Aim: among 8 crystals of space group P6/mmm, find one with a Fermi velocity of 2.26 ×10⁵ m/s, within 0.20 ×10⁵ m/s. Candidates are calculated one by one with LDA in Elk 10.4.9. Structures come from an earlier relaxation with PBE. Already known for all candidates is the mean atomic mass:

| candidate | mean atomic mass (u) |
|---|---|
| YCd2 | 104.6 |
| ZrAl2 | 48.4 |
| In2Bi | 146.2 |
| Zn2Bi | 113.2 |
| Cd2Bi | 144.6 |
| Ti | 47.9 |
| VB2 | 24.2 |
| Mg2Bi | 85.9 |

Since a higher mean atomic mass has mostly meant a higher Fermi velocity for crystals of space group P6/mmm in earlier results, the next candidate is picked by its mean atomic mass.

First candidate: Cd2Bi, with a Fermi velocity of 8.46 ×10⁵ m/s. To come down, the next choice is Ti, whose mean atomic mass of 47.9 u is lower. It gives 2.20 ×10⁵ m/s. This crystal fits the target, so the search stops here.